**Search for a specified transverse speed of sound among crystals of space group C2/m that contain oxygen**

This memo describes a search among 15 crystals of space group C2/m that contain oxygen for one with a transverse speed of sound of 3.20 km/s, within 0.08 km/s. Candidates are calculated one by one with MACE-MPA-0 in MACE 0.3.16. Earlier calculations provide the volume per atom for each candidate. These values are given in the following table.

| candidate | volume per atom (Å³) |
|---|---|
| Ta3NbO8 | 12.1 |
| Sc2InCu3O6 | 13.6 |
| AlGa2Cu3O6 | 11.1 |
| Al4GeO8 | 10.2 |
| Mg6ZnCdO8 | 10.2 |
| NaLaSn2O6 | 17.9 |
| Sr2HfTiO6 | 13.1 |
| V3IrO8 | 10.6 |
| YScSi2O7 | 12.6 |
| NaLa3Au2O6 | 19.8 |
| GdAlO3 | 13.3 |
| LuYO3 | 13.3 |
| Y4Hf2TiSnO14 | 12.9 |
| Ru3PbO8 | 11.9 |
| TiRuSb2O6 | 13.1 |

Within crystals of space group C2/m that contain oxygen, earlier results show a lower transverse speed of sound for most of those with a larger volume per atom. This serves as a guide in choosing among the candidates.

Starting with Ta3NbO8, the calculation yields a transverse speed of sound of 2.91 km/s. With the result too low, a candidate with a smaller volume per atom is selected, namely AlGa2Cu3O6 at 11.1 Å³. It yields 3.25 km/s. The crystal sought has thus been found after two runs.